Selecting from films that contain scandium by band gap

Exercise: search 13 films that contain scandium for a band gap of 3.7 eV. The tolerance is 0.1 eV. We calculate one candidate at a time with PBE in VASP.

We already know the mean nearest-neighbour distance for every candidate from earlier calculations. They are collected in the following table.

\begin{tabular}{lrrr}
\hline
candidate & crystal structure & film & mean nearest-neighbour distance (Å) \\
\hline
ScCuP2(100) & P4/nmm & 7.2 Å & 2.378 \\
Sc2Al2InN5(110) & C2/m & 8.8 Å & 1.976 \\
CuScO2(11-20) & P6\_3/mmc & 8.1 Å & 1.897 \\
ScSb(001) & rock salt & 14.7 Å & 2.904 \\
ScAsO4(110) & I4\_1/amd & 7.2 Å & 1.794 \\
ScGaN2(010) & Pmmn & 6.7 Å & 2.157 \\
Sc2Al3GaN6(100) & C2/m & 9.1 Å & 1.974 \\
LuSc(0001) & – & 11 Å, Sc at the surface & 3.238 \\
Sc2TiSiO7(010) & Cm & 13.2 Å & 1.788 \\
YSc2Cu3(110) & – & 7 Å, Sc at the surface & 2.829 \\
Sc5AlN6(100) & C2/m & 6.7 Å & 2.145 \\
Sc2GaN3(10-10) & P-3m1 & 8.2 Å & 2.035 \\
ScCu(110) & CsCl type & 18.5 Å & 2.743 \\
\hline
\end{tabular}

For films that contain scandium, earlier results link the mean nearest-neighbour distance to the band gap. A larger mean nearest-neighbour distance mostly comes with a smaller band gap. The search follows this trend.

1. The search begins with ScCuP2(100), which gives 0.0 eV.
2. The result falls short of the target. The next candidate should have a smaller mean nearest-neighbour distance. We take Sc2TiSiO7(010), whose mean nearest-neighbour distance is 1.788 Å, and obtain 3.7 eV.

This lies within the tolerance. The search therefore stops at this crystal.